The aim is a volume per atom of 14.39 Å³ for NbW2Si3Ge3 (I4mm), within 0.03 Å³. The biaxial strain in the (100) plane required is searched for with PBEsol in SIESTA. No settings other than -2, -1, 0, +1 and +2 % were considered in the runs.

A first run at +2 % gives 14.92 Å³. It is known that stretching a crystal usually gives it more volume. As the current value is too high, 0 % is run next and gives 14.56 Å³. A straight line through the last two runs reaches the target at about -0.9 %. The nearest available setting, -1 %, gives 14.39 Å³. This is within the tolerance, and the search is ended.